For MgHgS2 (P-4m2), the biaxial strain in the (001) plane is varied until the density equals 4.941 g/cm³ within 0.004 g/cm³. Each run uses r2SCAN in VASP 6.6.1. Only the settings -2, -1, 0, +1 and +2 % are accessible to the calculations.

At 0 %, the first calculation yields 4.948 g/cm³. The current value is too high. Since stretching a crystal usually lowers its density, the next run moves to +2 %, which gives 4.912 g/cm³. The runs at 0 % and +2 % lie on either side of the target. A run at +1 %, between them, yields 4.928 g/cm³. No available setting meets the target. The neighbouring settings 0 % and +1 % give results on either side of 4.941 g/cm³, both outside the tolerance. Closest is 0 %, with 4.948 g/cm³. Linear interpolation between the two places the target at about +0.4 %.